**Finding a crystal with a set volume per atom among crystals that contain lead**

Using r2SCAN in VASP 6.6.1, I calculate the volume per atom of one candidate at a time, looking among 8 crystals that contain lead for a value of 43.587 Å³ within 0.800 Å³.

Each candidate's mean atomic mass is known in advance. The table gives it.

\begin{tabular}{lrr}
\hline
candidate & structure & mean atomic mass (u) \\
\hline
HgPb3Te4 & R3m & 167 \\
ScTaPb2Se6 & Fm-3m & 111 \\
Mg2HgPbSe4 & P3m1 & 97 \\
Sn2PbTe3 & P-3m1 & 138 \\
Si5GePbC5 & Cm & 40 \\
BaSn2PbO6 & P4/mmm & 68 \\
ZrSiGePbO8 & I-4 & 44 \\
Ba4Ti5PbO15 & P4/mmm & 49 \\
\hline
\end{tabular}

Within crystals that contain lead, earlier results link a higher mean atomic mass to a larger volume per atom in most cases. I let this steer the search.

First, Mg2HgPbSe4: 29.984 Å³. The result is below the target. Next is Sn2PbTe3, whose mean atomic mass is higher at 138 u. It gives 33.172 Å³. That is too low, so I turn to a crystal with a higher mean atomic mass: HgPb3Te4, at 167 u. It gives 43.628 Å³. This crystal meets the target, which ends the search after three runs.